Picking a crystal by its band gap: a look at crystals of space group P3m1

Here the goal is a band gap of 2.772 eV, to within 0.100 eV, and the candidates are 14 crystals of space group P3m1. Using HSEsol in VASP 6.6.1, we calculate them one at a time. These calculations start from structures that had already been relaxed with another method, PBE.

The table below gives the mean atomic mass, which is known for all candidates:

| candidate | mean atomic mass (u) |
|---|---|
| GeSn2Te2Se | 107 |
| LaAlO3 | 43 |
| Sc2CS | 33 |
| Al2SbP | 52 |
| Si5Ge | 36 |
| ScAlN2 | 25 |
| SnPb2SeS2 | 113 |
| ZnIn6GeN8 | 59 |
| MgZn5Cd2Se8 | 75 |
| Ge2SnTeSe2 | 92 |
| MgSiN2 | 20 |
| Hg2TeSe | 152 |
| ZnCdO2 | 52 |
| YInN2 | 58 |

Among crystals of space group P3m1, a higher mean atomic mass has mostly gone together with a smaller band gap in earlier results. That helps decide which candidate to try.

The first candidate is Hg2TeSe, with a band gap of 0.000 eV.

That is too low, so the next pick has a lower mean atomic mass: ZnIn6GeN8, at 59 u. It gives 0.560 eV.

Since the value falls short, we look for a lower mean atomic mass and choose MgSiN2, with 20 u. Its result is 2.725 eV.

That matches the target of 2.772 eV, so this crystal is the one the search was after.